# Selecting one of the crystals of three elements by band gap

Which of 12 crystals of three elements has a band gap of 12.36 eV, within 0.30 eV? I calculated the band gap with DD-r2SCANH+SOC in the unnamed plane-wave code, one candidate at a time. The crystal structures come from an earlier relaxation with r2SCAN.

The known mean atomic mass of the candidates is as follows.

| candidate | mean atomic mass (u) |
|---|---|
| TaBiO4 (P2/c) | 76 |
| HfGeO4 (I4_1/a) | 53 |
| ZrZnF6 (R-3) | 34 |
| TiGeO4 (I4_1/a) | 31 |
| HfZnF6 (R-3) | 45 |
| LaYO3 (P-6m2) | 55 |
| LaLuO3 (P-6m2) | 72 |
| LaVO4 (I4_1/amd) | 42 |
| NbBiO4 (P2/c) | 61 |
| ZrGeO4 (I4_1/a) | 38 |
| TiZnF6 (R-3) | 28 |
| YCuO2 (P6_3/mmc) | 46 |

For crystals of three elements, earlier results indicate that a higher mean atomic mass mostly goes with a smaller value of band gap, and I chose the candidates with this in mind. The first candidate is LaLuO3, and its band gap comes out as 4.51 eV. That is too low, so I turned next to a crystal with a lower mean atomic mass: ZrZnF6, whose mean atomic mass is 34 u. It gives 12.25 eV. I therefore take this crystal as the answer to the search, after two runs in total.